This section finds the biaxial strain in the (001) plane that gives Ta5Ge3 (I4/mcm) a density of 14.03 g/cm³. The tolerance is 0.02 g/cm³. PBE calculations in VASP 6.6.1 are used. Only the settings -1, -0.5, 0, +0.5 and +1 % can be used.

At 0 %, the first run gives 13.86 g/cm³.

So far the value is too low. We know that stretching a crystal usually lowers its density. The search therefore moves to -0.5 % and obtains 13.94 g/cm³.

From a straight line through the last two points, the target lies at about -1.06 %. The run at -1 % gives 14.02 g/cm³.

That is close enough to 14.03 g/cm³. No further runs are needed.

Table of all runs, in the order carried out:

```
strain (%)  density (g/cm³)
0                     13.86
-0.5                  13.94
-1                    14.02
```